The search covers 13 crystals that contain germanium, looking for one with a density of 9.936 g/cm³, within 0.200 g/cm³. Each candidate is calculated separately with PBE in VASP 6.6.1.

We already have the mean atomic mass of each crystal, as listed here.

```
candidate,mean atomic mass (u)
GeBiS2Br (P4/mmm),85.1
SiGe (WC type),50.4
Ge3P4 (P4/mmm),48.8
Si2Ge3 (Pmmm),54.8
GeBi3 (P6_3/mmc),174.9
InGe2O2 (P4/mmm),58.4
Ge5Br (P-62m),73.8
Ge2Sb2Te5 (Cm),114.1
GeBiO4 (F-43m),57.6
Si2Ge (I4_1/amd),42.9
Ge3Sn2 (Pm-3m),91.1
Rb2Ge3 (I4_132),77.8
GaGeSb2 (P6_3/mmc),96.5
```

Earlier results for crystals that contain germanium show that those with a higher mean atomic mass mostly have a higher density. This guides the choice of the next candidate.

For Ge5Br, the first candidate, the result is 5.706 g/cm³. The result lies below the target. We move to a crystal with a higher mean atomic mass, GeBi3 (174.9 u), and get 9.965 g/cm³. That is close enough to the target to end the search, after two runs, with this crystal.